At which thickness of a film with (11-20) faces does the minimum direct gap of MgZnO2 (R3m) reach 2.275 eV, within 0.010 eV? I answer this question with calculations using PBE in CP2K 2026.2. The atomic positions and cell shapes are those obtained by an earlier relaxation with PBEsol. The available data are limited to the settings 4.9, 6.5, 8.1 and 9.7 Å.

I started the search at 9.7 Å, where the value comes out as 2.023 eV. I began at one end of the range of settings, and the result there was too low. All remaining candidates lie on the opposite side, so the second run uses 8.1 Å. It gives 2.082 eV. The last step went in the right direction but not far enough, so I moved further, to 6.5 Å. This gives 2.189 eV. Since the last change brought the value closer but not close enough, I went further, to 4.9 Å, where the result is 2.270 eV. The result falls within the tolerance, and four runs were enough to reach it.